## Strain normal to the plane of Ga5BAs6 (P3m1) as a function of biaxial strain in the (10-10) plane

The goal is the biaxial strain in the (10-10) plane at which Ga5BAs6 (P3m1) has a strain normal to the plane of -1.230 %, to within 0.300 %. Runs use SevenNet-l3i5 in SevenNet. Runs are restricted to -3, -1.5, +1.5 and +3 %, and no other settings can be requested.

The first run, at -3 %, gives 3.149 %.

So far the result is too high. It is known that a crystal that is stretched in a plane usually gets thinner across it, so -1.5 % is the next setting to try. It gives 1.579 %.

From a linear estimate the target lies at about +1.2 %. Running at the nearest setting, +1.5 %, yields -1.274 %.

This meets the target of -1.230 % within tolerance, and the search ends after three runs in total.